There are 10 crystals that contain indium to choose from. The aim is a band gap of 1.493 eV, within 0.050 eV. Candidates are calculated one after the other with r2SCAN+D3(BJ)-ATM in the unnamed code. The table below gives the formation energy for each candidate. These values come from earlier calculations.

```
candidate       structure  formation energy (eV/atom)
Al2GaIn2P5            R3m                     -0.5089
Al2GaIn2Sb5           R3m                     -0.2008
In4SbAsP2            Pmm2                     -0.2949
Ga3InAsP3            Amm2                     -0.4496
Al2In2SbAsP2         Pmm2                     -0.3992
Al2GaIn2As5           R3m                     -0.4528
GaInS2                R3m                     -0.7571
Ga5In3Te2Se2S4       P3m1                     -0.5981
In7AsP6                Cm                     -0.3656
Sc2AlInN4              Cm                     -1.3847
```

Earlier results for crystals that contain indium help here. In them, formation energy and band gap mostly move in opposite directions. The choice of candidate follows from this.

The first candidate is Al2GaIn2Sb5. Its band gap comes out at 0.285 eV.

This result is too low. A crystal with a lower formation energy is tried next. That is GaInS2, with a formation energy of -0.7571 eV/atom. It gives 1.490 eV.

The value meets the target of 1.493 eV. The search ends with this crystal.